Screening crystals that contain titanium for a given formation energy

We now ask which of 10 crystals that contain titanium has a formation energy of −1.6109 eV/atom, within 0.1000 eV/atom. The formation energy is calculated with PBEsol in VASP, one candidate at a time. Earlier calculations provide the mean nearest-neighbour distance of every candidate, which we collect here.

| candidate | structure | mean nearest-neighbour distance (Å) |
|---|---|---|
| MgTiInC | P-6m2 | 2.372 |
| Ti2GeSnO8 | P3 | 1.784 |
| Ti2CuRu | P4/mmm | 2.630 |
| TiVMnRu | P4mm | 2.522 |
| Zr2Ti2CN3 | R3m | 2.182 |
| HfTi2VO8 | Pmmm | 1.954 |
| TiAlAu | P6_3/mmc | 2.643 |
| Sr3ZrTiRuO9 | P3m1 | 2.120 |
| TiTaV2C4 | C2/m | 2.086 |
| TiNbPC | R3m | 2.263 |

In earlier results for crystals that contain titanium, crystals whose mean nearest-neighbour distance is larger mostly have a formation energy that is higher. This gives us a reasonable order in which to try the candidates.

1. The calculation for TiVMnRu comes first and gives −0.4528 eV/atom.
2. The result is above the target. We therefore choose a candidate with a smaller mean nearest-neighbour distance, namely Zr2Ti2CN3 at 2.182 Å, and obtain −1.6678 eV/atom.

With this, the target of −1.6109 eV/atom is met, and the search among the crystals ends.